The task is to find which of 13 crystals of space group Pm has a density of 3.01 g/cm³, within 0.30 g/cm³. The density is calculated for one candidate at a time, with r2SCAN in VASP 6.6.1. For each candidate, the mean atomic mass is known in advance, as the following table shows.

| candidate | mean atomic mass (u) |
|---|---|
| GaInAsN | 68 |
| ScAlGa2N4 | 33 |
| KNaH2SeS | 29 |
| Ni2PdPtSi2Ge2 | 78 |
| Pt2Ru2Si3Ge | 94 |
| ZrTi3O8 | 30 |
| Al5InSbAs5 | 62 |
| Ga5Tl3C6 | 74 |
| Mg6TeSe3S2 | 48 |
| NiCu4AgBi2 | 105 |
| Cd3HgSe4 | 107 |
| ZrHfN | 95 |
| HfTaN | 124 |

Among crystals of space group Pm, a higher mean atomic mass has mostly gone together with a higher density in earlier results. This trend, which we apply only within crystals of space group Pm, guides our choice.

1. The search starts with Ni2PdPtSi2Ge2, for which the result is 9.10 g/cm³.
2. That is too high, so the next candidate should have a lower mean atomic mass: KNaH2SeS, with 29 u, which gives 2.16 g/cm³.
3. Taking the last two results as points on a straight line places the target at a mean atomic mass near 35 u. With 33 u, ScAlGa2N4 is the nearest remaining candidate. It gives 4.66 g/cm³.
4. Since the result is above the target, we turn to a crystal with a lower mean atomic mass, namely ZrTi3O8 (30 u). It gives 2.85 g/cm³.

The search is thus finished after four runs, since this crystal is the one we set out to find.